### Biaxial strain in the (0001) plane needed for ZnGeN2 (R-3m) to reach a target mean nearest-neighbour distance

Calculations with PBEsol in Quantum ESPRESSO were run to find the biaxial strain in the (0001) plane that brought the mean nearest-neighbour distance of ZnGeN2 (R-3m) to 2.0684 Å within 0.0010 Å. Runs were possible only at -1, -0.5, 0, +0.5 and +1 %.

The first run, at -1 %, gave 2.0652 Å. The last result was too low. The next setting, 0 %, was chosen on the side indicated by the fact that stretching a crystal usually moves its atoms apart. It gave 2.0763 Å. A straight-line estimate through the last two results gave roughly -0.71 %. Rounded to the nearest available setting, -0.5 %, this yielded 2.0707 Å. The search ended without a match. -1 % and -0.5 % were adjacent settings whose results bracketed 2.0684 Å, yet both fell outside the tolerance. -0.5 % came closest at 2.0707 Å, and a straight line between the two results reached the target at roughly -0.71 %.

The runs described above are listed below in the order in which they were carried out.

```
strain (%)  mean nearest-neighbour distance (Å)
-1                                       2.0652
0                                        2.0763
-0.5                                     2.0707
```